Finding the biaxial strain in the (001) plane that gave Ga5As4P (Imm2) a set band gap

Calculations with HSE06@PBE in GPAW were used to find the biaxial strain in the (001) plane that brought the band gap of Ga5As4P (Imm2) to 1.386 eV, within 0.050 eV. The crystal structures had been relaxed with r2SCAN before these calculations. Only the settings -1.5, 0, +1.5 and +3 % were available for runs.

Started at 0 %. Result: 1.496 eV.

Too high. With only one point the direction was not known, so a second run followed at +3 %, giving 0.978 eV.

With the target between the values found at 0 % and +3 %, the next setting chosen was +1.5 %. It gave 1.234 eV.

The search ended without a match. The target, 1.386 eV, lay between the results for 0 % and +1.5 %, two neighbouring settings, yet both missed it by more than the tolerance. 0 % came closest at 1.496 eV. Linear interpolation put the target at roughly +0.6 %.